### Selection by density of states near the Fermi level among crystals that contain tantalum

The task is to find which of 12 crystals that contain tantalum has a density of states near the Fermi level of 0.60 states/eV per atom, within 0.02 states/eV per atom. The density of states near the Fermi level is calculated for one candidate at a time with LDA in SIESTA. The candidates and their volume per atom, as obtained in earlier calculations, are as follows.

```
candidate   structure  volume per atom (Å³)
TiTaTe4         P-3m1                  25.0
HfTaSi           Fmmm                  16.3
TaNbRu2        P4/mmm                  15.3
TaVSe5           I4mm                  35.7
TaPd           P4/nmm                  15.7
Ta2CN            C2/m                  10.6
Mg2ScTa          Pmm2                  19.4
TaMoTe2Se2       P3m1                  22.4
TaPtSeS3           Pm                  18.8
HfTaSe4          C2/m                  22.0
TaWCN            P3m1                  10.3
TaNbC2         P4/mmm                  10.8
```

In earlier work on crystals that contain tantalum, crystals with a larger volume per atom have mostly shown a higher density of states near the Fermi level. The next candidate is chosen with this in mind.

The first calculation, for HfTaSi, yielded 0.52 states/eV per atom. As the value is too low, the search moved to a larger volume per atom, choosing TaPtSeS3 (18.8 Å³). The calculation gave 0.55 states/eV per atom. A linear estimate from the last two results placed the target at a volume per atom of about 23.0 Å³. The nearest candidate left was TaMoTe2Se2 (22.4 Å³), which gave 0.54 states/eV per atom. The rule of thumb did not hold for TaMoTe2Se2, whose result lies further from the target. The volume per atom alone is not decisive, so the search proceeds. As the value is too low, the search moved to a larger volume per atom, choosing TiTaTe4 (25.0 Å³). The calculation gave 0.59 states/eV per atom. The result matches the target of 0.60 states/eV per atom, so this is the crystal that was looked for. The search took four runs.